Using CP2K 2026.2 with PBE, we determined which pressure brings the minimum direct gap of Mg2TiSiO6 (R3) to 3.509 eV, allowing a deviation of 0.007 eV. Runs are available at 0, 3, 6 and 9 GPa and at no other settings.

Starting at 3 GPa, we obtain 3.460 eV. The value falls short of the target. To establish the direction of change, we ran a second calculation at 0 GPa, which yields 3.408 eV. A linear estimate based on the last two points places the target near 5.8 GPa. We therefore ran at 6 GPa, the closest setting available, and obtained 3.509 eV. This lies within the tolerance, and the search ends here.

The runs discussed in this section are tabulated below in order of execution.

| pressure (GPa) | minimum direct gap (eV) |
|---|---|
| 3 | 3.460 |
| 0 | 3.408 |
| 6 | 3.509 |